Target: a density of 4.72 g/cm³ for NaNbO3 (P4/mbm), within 0.01 g/cm³, reached by adjusting the biaxial strain in the (100) plane. Method: PET-OMAD-S+D3(BJ), in UPET 0.3.1. The possible settings for a run are limited to -1, -0.5, 0, +0.5 and +1 %, so the answer has to be found among these values.

A first calculation at +0.5 % returns 4.65 g/cm³.
The value so far is too low. Since stretching a crystal usually lowers its density, the next run moves to 0 %, which gives 4.68 g/cm³.
A linear estimate from the last two points puts the target near −0.67 %, so the run is made at −0.5 %, the closest setting available, and gives 4.71 g/cm³.
The deviation from the target is now within the tolerance. The search therefore ends after three runs.